At which share of W replaced by Ta does the lattice parameter a of W5Mo (Cmmm) reach 3.171 Å, within 0.001 Å? I answered this with EAM calculations in LAMMPS 22 Jul 2025. I have 0, 5, 10 and 20 % to choose from when setting up runs, and nothing in between.

The first run, at 20 %, gives 3.177 Å.

Since the starting setting was already an extreme one and the result was too high, I could only move in one direction. The next run, with 10 %, gives 3.171 Å.

That is within the tolerance, so the search ends here.